### Which pressure gives MgZnO2 (P3m1) the lattice parameter c we want?

The task is to find the pressure at which MgZnO2 (P3m1) has a lattice parameter c of 5.109 Å, within 0.005 Å, using SevenNet-l3i5 calculations in SevenNet. The search is confined to 0, 1.5, 3 and 6 GPa, as these are the only settings at which runs can be made.

Starting at 0 GPa, the calculation gives 5.217 Å. The result so far is too high, and physics points the way: pressure usually shortens the lattice parameters. Moving accordingly to 1.5 GPa gives 5.190 Å. The last two points, joined by a straight line, suggest about 6.0 GPa. Taking the nearest setting, 6 GPa, the result is 5.110 Å. This lands close enough to the target of 5.109 Å, and the search stops there.